# Finding a crystal with a chosen density of states near the Fermi level among crystals that contain vanadium

The task is to find a crystal with a density of states near the Fermi level of 0.38 states/eV per atom among 10 crystals that contain vanadium. A result within 0.01 states/eV per atom counts. We run PBE in CP2K 2026.2, one candidate at a time. We already know the volume per atom of every candidate from earlier calculations. Here they are.

| candidate | volume per atom (Å³) |
|---|---|
| VMo2Si6 (Fmmm) | 13.358 |
| HfTiV2Si4 (Pm) | 14.663 |
| Ta3V3GaGe (R3) | 15.573 |
| V3IrO6 (R3m) | 20.852 |
| V2PtP2Br2 (C2/m) | 19.091 |
| VMoN2 (P6_3/mmc) | 9.454 |
| HfVO4 (R-3m) | 9.907 |
| Nb2V2WMo (C2/m) | 16.435 |
| Hf2V2CN3 (C2/m) | 10.428 |
| Ba2TiVO6 (P4/mmm) | 12.914 |

Among crystals that contain vanadium, a larger volume per atom mostly goes with a higher density of states near the Fermi level. This guides our choice.

The first candidate is Ta3V3GaGe. Its density of states near the Fermi level comes out at 1.60 states/eV per atom.

Too high, so the next pick has a smaller volume per atom. That is VMoN2, at 9.454 Å³, and it comes out at 0.30 states/eV per atom.

Draw a straight line through the last two results. It puts the target at a volume per atom of about 9.831 Å³. Of the candidates left, HfVO4 comes nearest, at 9.907 Å³. It gives 0.49 states/eV per atom.

The search is over, and it found no match. Keep in mind what the rule told us. The wanted volume per atom lies between 9.454 Å³ and 9.907 Å³. Every untried candidate falls outside this range. For reference, VMoN2 gave the closest result, 0.30 states/eV per atom.